Problem: which of 11 crystals of space group Cmm2 has a maximum zone-centre phonon frequency without LO shift of 821 cm⁻¹, to within 20 cm⁻¹? We calculate the maximum zone-centre phonon frequency without LO shift with PET-MAD-S 1.6 in UPET, one candidate at a time.

Earlier calculations give the bulk modulus of each candidate, as listed in the table below.

```
candidate   bulk modulus (GPa)
Mg5Cd3S8                 59.18
NaYCu5Ir5               155.60
Sc3In5N8                135.96
HfGe2SnO8               223.49
AlGa3P2N2               118.53
WGe2SnO8                195.71
HfSiGe2O8               246.49
Si3Ge2PbC2               93.25
TaCu3As2I2               28.42
TiGe2SnO8               224.83
Ta2Si2Ge3C               92.67
```

In earlier work on crystals of space group Cmm2, crystals with a higher bulk modulus mostly had a higher maximum zone-centre phonon frequency without LO shift. We rely on this trend, within crystals of space group Cmm2, to pick the next candidate. Starting with Mg5Cd3S8, we find a maximum zone-centre phonon frequency without LO shift of 386 cm⁻¹. As the value falls short of the target, the next candidate is chosen with a higher bulk modulus. This is WGe2SnO8 (195.71 GPa), which yields 781 cm⁻¹. A linear estimate from the last two points suggests a bulk modulus near 209.54 GPa. The closest remaining candidate is HfGe2SnO8, at 223.49 GPa, which gives 827 cm⁻¹. We have found the crystal we were looking for, after three runs.